We look for a crystal among 9 crystals of space group I2_12_12_1 with a minimum direct gap of 1.00 eV. A result within 0.10 eV counts. Each candidate is calculated on its own with HSE06@PBE in GPAW. The structures used here come from an earlier relaxation with PBEsol. Below is the known mean atomic mass for each candidate.

| candidate | mean atomic mass (u) |
|---|---|
| MgZnSiO4 | 26 |
| GaInAsP | 73 |
| SiGePbN4 | 52 |
| InAgTeS | 96 |
| InAgAsCl | 83 |
| ZrSiGeN4 | 35 |
| NaInTeS | 74 |
| HfSiGeN4 | 48 |
| SiGeSnN4 | 39 |

Among crystals of space group I2_12_12_1, a higher mean atomic mass mostly goes with a smaller minimum direct gap. This is known from earlier results. It guided my choice.

1. Our first candidate is SiGePbN4, with a calculated minimum direct gap of 1.77 eV.
2. Since the result is too high, we look for a higher mean atomic mass. GaInAsP has 73 u. Its result is 1.13 eV.
3. Fitting a straight line to the last two results, we expect the target at a mean atomic mass of about 77 u. The best match left is NaInTeS, with 74 u. This gives 2.43 eV.
4. The result for NaInTeS moved away from the target. This goes against the rule of thumb. So mean atomic mass is not all that counts. We continue the search. Since the result is too high, we look for a higher mean atomic mass. InAgTeS has 96 u. Its result is 0.99 eV.

This is within the tolerance of the target. So this is the crystal we were looking for.